Finding the biaxial strain in the (001) plane that gives HfReTe2S2 (Imm2) the wanted strain normal to the plane

Using PET-MAD-S 1.6 in UPET 0.3.1, we look for the biaxial strain in the (001) plane at which HfReTe2S2 (Imm2) has a strain normal to the plane of −1.49 %, give or take 0.20 %. Calculations are only available at the following settings: -2, -1, +1 and +2 %.

We start at −1 %, which gives 1.01 %. With the value too high at this point, the physics helps: a crystal that is stretched in a plane usually gets thinner across it. Following that, the next setting is +1 %, which gave −1.05 %. The direction was right, the distance too short. A run further along at +2 % gives −2.15 %. This one does not resolve. The target, −1.49 %, falls between the results for the neighbouring settings +1 % and +2 %, and both are outside the tolerance. +1 % is the closer of the two, giving −1.05 %. A straight-line estimate places the target at about +1.4 %.